Problem: at which biaxial strain in the (001) plane does the volume per atom of HfO2 (Pca2_1) reach 10.862 Å³, within 0.020 Å³? We answer this with calculations using PET-OMAD-S in UPET. Runs are possible only at the settings -1.5, -0.75, 0, +0.75 and +1.5 %.

A first calculation at 0 % yields 10.924 Å³.
Physics helps here: stretching a crystal usually gives it more volume. The current value is too high. So we move to −0.75 %. Its result is 10.812 Å³.
We cannot hit 10.862 Å³ with any available setting. The two neighbours −0.75 % and 0 % bracket it, but both fall outside the tolerance. The closer one is −0.75 %, which gives 10.812 Å³. By linear interpolation, the target corresponds to about −0.42 %.